Goal: a Young's modulus of 61.0 GPa, with a tolerance of 4.0 GPa. Candidates: 10 crystals with the spinel structure. Method: PBEsol in the unnamed plane-wave code, one crystal per run.

The volume per atom of every candidate is known from earlier calculations and listed below.

```
candidate  volume per atom (Å³)
In2CdS4                    22.8
In2FeS4                    20.7
CaIn2O4                    14.2
MgIn2O4                    12.8
Cr2CdTe4                   27.0
MgV2O4                     10.4
ZnIn2S4                    21.2
Sc2ZnO4                    11.7
TiCo2O4                    10.2
MgTi2O4                    10.7
```

Earlier results for crystals with the spinel structure show that a larger volume per atom mostly goes with a lower Young's modulus. This guides the choice.

1. A first run on ZnIn2S4 returns a Young's modulus of 80.8 GPa.
2. To bring the value down, the next candidate has a larger volume per atom: In2CdS4 (22.8 Å³). It returns 63.2 GPa.

Done in two runs: this crystal is the one that was looked for.